A sequence of runs with PBEsol in Quantum ESPRESSO is carried out to identify the biaxial strain in the (11-20) plane at which the phonon-limited hole mobility at 300 K in the strained plane of AlBP2 (P3m1) equals 450.64 cm²/(V s) within 10.00 cm²/(V s). The mobility also draws on other calculations: HSE06 bands from VASP, and GGA electron–phonon couplings from Quantum ESPRESSO. The settings considered here are restricted to -1, -0.5, 0, +0.5 and +1 %.

At 0 %, a value of 241.98 cm²/(V s) is obtained.

The value is too low. To determine which way the setting should be changed, a further run is performed at -1 %, which gives 454.11 cm²/(V s).

The target is thus reached within the tolerance, and the search was completed after two runs.

Interpolated between the calculated points, exactly 450.64 cm²/(V s) would be obtained at approximately -0.984 %.